We want the biaxial strain in the (010) plane at which MoB (Cmcm) has a maximum zone-centre phonon frequency without LO shift of 711.98 cm⁻¹, to within 2.00 cm⁻¹. The runs use r2SCAN in the unnamed code. The available settings are -0.5, 0, +0.5 and +1 %. There are no runs at any other setting.

Starting point: 0 %, which gives 696.00 cm⁻¹.

That is too low, and one run does not tell us which way to go. So a second run at −0.5 %: it gives 712.76 cm⁻¹.

This lies within the tolerance of the target, and the search is done.